Calculations with r2SCAN+rVV10 in VASP are used to find the pressure at which Ti3NbSi2Ge2 (Pmmm) has a density of 5.8 g/cm³, to within 0.1 g/cm³. The choice is limited to 0, 4, 8 and 16 GPa, because runs were possible only at these settings.

Starting at 4 GPa gives a value of 6.0 g/cm³.

Up to this point the value was too high. It is known that pressure raises the density, so the search moved to 0 GPa and obtained 5.8 g/cm³. The difference from the target is within the tolerance, and the search was complete after two runs.